### Finding the biaxial strain in the (001) plane that gives Ta2W2Mo3 (C2/m) a chosen density

At what biaxial strain in the (001) plane does the density of Ta2W2Mo3 (C2/m) reach 14.72 g/cm³, within 0.01 g/cm³? We answer this with calculations using PET-OMat-S in UPET. Only the following settings are available for runs: -2.4, -1.6, -0.8 and 0 %.

At 0 %, the starting point, the result is 14.63 g/cm³.

Here stretching a crystal usually lowers its density. With the value so far too low, that places the next run at -1.6 %, and the result there is 14.82 g/cm³.

The linear estimate from the last two runs is about -0.76 %. The nearest setting we can use is -0.8 %, and it yields 14.72 g/cm³.

This result is close enough to the target of 14.72 g/cm³, and we stop here after three runs.